## Finding the pressure at which ZnSe (zinc blende) reaches a target longitudinal speed of sound

At which pressure does the longitudinal speed of sound of ZnSe (zinc blende) reach 4.49 km/s, within 0.01 km/s? Calculations with PBE in VASP should answer this. Calculations can be done at 0, 1, 2 and 3 GPa and at no other setting.

We start at 0 GPa and get 4.27 km/s. We started at the end of the range, and the result came out too low. That leaves settings on one side only. Next is 2 GPa, which gives 4.40 km/s.

A straight line through the last two runs reaches the target at about 3.4 GPa. The nearest available setting is 3 GPa, which gives 4.49 km/s. Good enough. The search is finished.